Identifying a crystal with a specified volume per atom among crystals of three elements

Which of 15 crystals of three elements has a volume per atom of 12.5 Å³, within 0.7 Å³? Candidates are calculated one at a time with PBE in VASP. Each candidate is listed below with its known mean atomic mass.

| candidate | mean atomic mass (u) |
|---|---|
| Ti2ZnPt (P4mm) | 89 |
| Zn5TeSe4 (I-4m2) | 77 |
| Ga3InN4 (Amm2) | 48 |
| SmFe2Sb2 (I4/mmm) | 101 |
| Tl2Ni9Hg (I4mm) | 95 |
| YVB4 (Pbam) | 31 |
| Sr3SiSe (P3m1) | 74 |
| Ir2SiGe (P2_1) | 121 |
| ScIn3N4 (P-43m) | 56 |
| Ti6Fe16Ir7 (Fm-3m) | 87 |
| Ti4Si3Ge (Fmmm) | 44 |
| Mn6Ni5Pt (P2/m) | 68 |
| LaIn4Fe (Pmma) | 109 |
| TaNbW (P3m1) | 153 |
| NaCr4Bi12 (Immm) | 161 |

Among crystals of three elements, a higher mean atomic mass has mostly gone together with a larger volume per atom in earlier results, and the choice was made accordingly.

1. Starting with Ir2SiGe, the calculated volume per atom is 14.3 Å³.
2. The value is above the target, and LaIn4Fe, with a lower mean atomic mass of 109 u, is tried next. It gives 23.5 Å³.
3. The result for LaIn4Fe moved away from the target, against the rule of thumb. The mean atomic mass therefore does not determine the result alone. Because the result is too high, Ga3InN4 is calculated next, as its mean atomic mass of 48 u is lower. It gives 12.8 Å³.

This is the crystal being searched for, and the search ends after three runs.